This part of the data set looks for a crystal among 13 crystals that contain indium whose density is 17.062 g/cm³, to within 0.200 g/cm³. Candidates are calculated one after the other with r2SCAN in the unnamed code.

The table below gives the mean atomic mass of each candidate, which was already known before the search began.

| candidate | mean atomic mass (u) |
|---|---|
| Al3Ga2InAs6 (P31m) | 65.4 |
| MgIn2O4 (spinel) | 45.4 |
| InAu3O2 (Pmma) | 123.0 |
| GaInP2 (P-4m2) | 61.6 |
| ScGaIn2O6 (P-6m2) | 44.0 |
| InPt5Pb (P4/mmm) | 185.3 |
| GaInAsN (Pmc2_1) | 68.4 |
| Al5InAs6 (C222) | 58.3 |
| In2NiCuAgPd3 (Pm) | 97.4 |
| InCu6Sn (Fm-3m) | 76.9 |
| In6SbAs3P2 (P31m) | 91.4 |
| Al2In2CoAu (R-3m) | 89.9 |
| InAuO2 (P6_3/mmc) | 85.9 |

Earlier results for crystals that contain indium show that those with a higher mean atomic mass mostly have a higher density, and this guided the choice of candidates.

The search starts with GaInAsN, whose density comes out at 6.079 g/cm³. To bring the value up, the search turns to InPt5Pb, which has a higher mean atomic mass of 185.3 u. Its result is 17.027 g/cm³. This crystal is therefore the one the search was looking for, found after two runs.